Objective: an effective electron mass of 0.498 mₑ ± 0.006 mₑ among 8 crystals that contain scandium. Method: SCAN in VASP 6.6.1, one candidate per run. Prior to these calculations, all structures had been relaxed with PBEsol.

Earlier calculations give the following values of minimum direct gap for the candidates.

```
candidate   structure  minimum direct gap (eV)
Sc3GaIn3N7        R3m                    1.335
Sc3InN4        I4/mmm                    1.092
ScAlO3             Cm                    4.861
Sc5InN6          C2/m                    1.923
ScAlGaN3         P3m1                    2.501
ScInN2           R-3m                    1.938
ScGaInN3         Imm2                    1.748
YScGaN3          P3m1                    2.228
```

Guiding rule, from earlier results for crystals that contain scandium: the minimum direct gap and the effective electron mass mostly rise together, so a larger minimum direct gap points to a larger effective electron mass.

The first candidate is ScGaInN3. Its effective electron mass comes out as 0.218 mₑ. Too low. Moving to a larger minimum direct gap, ScAlGaN3 (2.501 eV) is calculated and yields 0.497 mₑ. The value agrees with 0.498 mₑ within tolerance, which identifies this crystal as the one being searched for.